The aim is to identify the strain along [11-20] under uniaxial stress for which the density of TaNb4N5 (P-6m2) equals 9.767 g/cm³ to within 0.008 g/cm³. This is addressed by calculations with VASP 6.6.1 at the PBEsol level. Runs can be carried out at -1, 0, +1 and +2 % and at no other settings.

At 0 %, a value of 9.712 g/cm³ is obtained. The last value was found to be too low. This points to the side of −1 %, because stretching a crystal usually lowers its density, and a value of 9.765 g/cm³ was obtained with that setting. The target value, 9.767 g/cm³, is thus reached within the tolerance, and the search was stopped.